The mean nearest-neighbour distance of GeSnSe4 (single layer) is to be brought to 2.6285 Å, within 0.0009 Å, by choosing the biaxial strain in its plane. Each run is a SevenNet-l3i5+D3(BJ) calculation in SevenNet 0.13.0. Restrict the search to 0, +0.8, +1.6 and +3.2 %, since these are the only settings at which runs can be carried out.

At 0 % the result is 2.6199 Å.

The value so far is too low. Since stretching a crystal usually moves its atoms apart, the next setting to try is +1.6 %, which gives 2.6282 Å. This is within the tolerance of the target, so the search ends here.